The question is which of 12 crystals of four elements has a shear modulus of 37.07 GPa, within 3.00 GPa. The shear modulus is calculated with PBE in VASP 6.6.1, one candidate at a time. The volume per atom of every candidate is available from previous calculations, listed below.

| candidate | structure | volume per atom (Å³) |
|---|---|---|
| BaNbAsO6 | P312 | 15.1 |
| Li3LaSbP | P3m1 | 20.5 |
| SiGeSn2O8 | Cmm2 | 10.7 |
| InAuPdPt | Pmm2 | 17.2 |
| Mg3ZnTeS3 | Amm2 | 24.7 |
| GaInSbAs | R3m | 30.1 |
| Ba2NbAlO6 | P4/mmm | 13.2 |
| CsScPBr | R3m | 30.3 |
| GaInSbP | Pmm2 | 28.1 |
| Ba2TaBiO6 | C2/m | 16.2 |
| SrTi2SnO6 | Fm-3m | 12.3 |
| SrLi3GaTe4 | P-43m | 32.1 |

Looking at earlier results for crystals of four elements, the ones with a larger volume per atom mostly show a lower shear modulus, so the volume per atom serves as a guide in the choice.

For GaInSbAs, the first one tried, the shear modulus is 26.64 GPa. The result is below the target, so I moved to a crystal with a smaller volume per atom, namely GaInSbP (28.1 Å³). That gives 28.72 GPa. Fitting a straight line to the last two results gives a volume per atom of about 20.1 Å³. The remaining candidate closest to that is Li3LaSbP (20.5 Å³), and it comes out at 33.06 GPa. The linear estimate through the last two runs is a volume per atom near 13.5 Å³. The best match left is Ba2NbAlO6, with 13.2 Å³, giving 100.13 GPa. To bring the value down, the next candidate needs a larger volume per atom. That is InAuPdPt, with 17.2 Å³, which gives 39.61 GPa. So this crystal is the one, found after five runs.